**Selecting one of the crystals that contain scandium by its effective electron mass**

Calculations with r2SCAN in VASP search 10 crystals that contain scandium for an effective electron mass of 0.42 mₑ, within 0.03 mₑ. One candidate is calculated at a time.

The band gap of every candidate is known from earlier calculations. It is listed in the following table.

| candidate | band gap (eV) |
|---|---|
| Ba4Y2ScAlSe10 (Cm) | 1.944 |
| Sc4S3O3 (P2/m) | 0.463 |
| Sc3AlGaN5 (I4mm) | 0.743 |
| Y2ScInO6 (R3) | 4.488 |
| ScGaIn2N4 (C2/m) | 1.314 |
| Ba4Y2ScInSe10 (Cm) | 1.893 |
| Sc3Si2N3O4 (I-4m2) | 1.802 |
| Sc2GaN3 (P-3m1) | 1.182 |
| LaSc3Bi2O9 (Cm) | 2.651 |
| YScB2O6 (R-3) | 5.168 |

In crystals that contain scandium, the band gap and the effective electron mass mostly rise together, as earlier results show. Those with a larger band gap thus tend to have a larger effective electron mass. This guided the search.

The first candidate is Sc3Si2N3O4. Its effective electron mass is 0.72 mₑ.

This lies above the target. A smaller band gap is needed. Sc3AlGaN5 has 0.743 eV and gives 0.28 mₑ.

A linear estimate from the last two results gives a band gap of about 1.080 eV. The closest remaining crystal is Sc2GaN3, at 1.182 eV. Its result is 0.42 mₑ.

The search ends with Sc2GaN3. Its value of 0.42 mₑ meets the target.